At what biaxial strain in the (0001) plane does the mean nearest-neighbour distance of Al4Sb3As (R3m) equal 2.595 Å to within 0.001 Å? This is determined by PET-OMat-S+D3(BJ) calculations in UPET. The set of permitted settings is restricted to 0, +1, +2 and +3 %.

At 0 % the calculation yields 2.584 Å. The setting +1 % is chosen next, since the value so far is too low and stretching a crystal usually moves its atoms apart. The calculation at +1 % gives 2.596 Å.

The result lies within the tolerance, so the search ends here. By interpolation, the setting for exactly 2.595 Å is about +0.92 %.